### Target density: a search through crystals of space group P2_1/m

Among 15 crystals of space group P2_1/m, one with a density of 2.82 g/cm³ is sought. The tolerance is 0.30 g/cm³. Calculations use PBEsol in VASP and cover one candidate per run.

For each candidate, the mean atomic mass is already known. It is given below.

```
candidate  mean atomic mass (u)
RuS3                      49.31
K                         39.10
ZrSe3                     82.03
Sb                       121.76
TiO2                      26.62
HfTe3                    140.32
TiNi                      53.28
MoTe2                    117.05
Bi                       208.98
Ga                        69.72
LiH                        3.97
LaTlTe2                  149.62
SrO                       51.81
CaSb2                     94.53
TiS3                      36.01
```

Guide for the search: earlier results for crystals of space group P2_1/m. In these, the density is mostly higher where the mean atomic mass is higher.

1. The first calculation is for ZrSe3. The result is 5.82 g/cm³.
2. The last result is too high. A crystal with a lower mean atomic mass is next. This is TiO2, with a mean atomic mass of 26.62 u. It gives 3.91 g/cm³.
3. Since the value is too high, LiH follows. Its mean atomic mass of 3.97 u is lower. The calculation gives 0.72 g/cm³.

Outcome: no crystal found. Range expected for the mean atomic mass: 3.97 u to 26.62 u. This range follows from the results so far and the search rule. No untried candidate lies within it. Closest result: 3.91 g/cm³, obtained for TiO2. Runs made in total: three runs.